Among 10 crystals that contain germanium, we seek one whose band gap is 1.4 eV, within 0.1 eV. Calculations with LDA in GPAW check the candidates one at a time. Earlier calculations supply one number per candidate: its mean nearest-neighbour distance. The table gives these numbers.

```
candidate,structure,mean nearest-neighbour distance (Å)
SiGe,Pmm2,2.37
BeGeBi2,R3m,2.55
NaSrLiGeS4,I-4,2.40
TaMoSi3Ge,P4mm,2.62
HfCo6Si2Ge4,P-6m2,2.38
Ga2FeWGe2,P-4m2,2.50
MgGeO3,R-3c,1.79
Sc4Co7Ge6,Im-3m,2.46
Ba2GeO4,I4/mmm,2.14
GeSeS,Cc,2.27
```

Among crystals that contain germanium, a larger mean nearest-neighbour distance mostly goes with a smaller band gap, according to earlier results. The search uses this to pick the next candidate. First up is HfCo6Si2Ge4, with a band gap of 0.0 eV. The result is below the target. We turn to a crystal with a smaller mean nearest-neighbour distance: Ba2GeO4, at 2.14 Å. Its result is 2.5 eV. A linear estimate puts the ideal mean nearest-neighbour distance at about 2.25 Å. Among those left, GeSeS is nearest with 2.27 Å. It gives 1.4 eV. That is close enough to 1.4 eV. The search among the crystals ends here.